Out of 8 films with (11-20) faces we seek one whose ionisation energy is 5.316 eV to within 0.070 eV, computing the ionisation energy for one candidate at a time with HSE06@PBE in GPAW. All calculations start from structures that were relaxed earlier with PBE.

Before the search starts, the band gap of the candidates is already available from earlier calculations. The values are collected here.

```
candidate         crystal structure                   film  band gap (eV)
AlAuO2(11-20)              P6_3/mmc                  7.3 Å           1.62
CdS(11-20)                        –  8 Å, S at the surface           2.69
LiHF2(11-20)                   R-3m                  7.6 Å           9.48
CsNaCl2(11-20)                 R-3m                  8.9 Å           5.69
AlInO3(11-20)                   R3c                 10.4 Å           3.21
MgCdTe2(11-20)                  R3m                  4.6 Å           3.05
MgHg2SeS2(11-20)               P3m1                  6.4 Å           2.14
BN(11-20)                  wurtzite                  5.1 Å           5.43
```

The choice of candidates is guided by a trend seen in earlier results for films with (11-20) faces: where the band gap is larger, the ionisation energy is mostly higher as well.

1. Starting with CsNaCl2(11-20), the calculated ionisation energy is 6.897 eV.
2. The result lies above the target, which points to a smaller band gap. The next candidate is MgCdTe2(11-20), with 3.05 eV, and it gives 6.149 eV.
3. Because the last result exceeds the target, AlAuO2(11-20) is taken next for its smaller band gap of 1.62 eV. Its result is 5.272 eV.

This crystal is the one that was looked for, so the search ends here.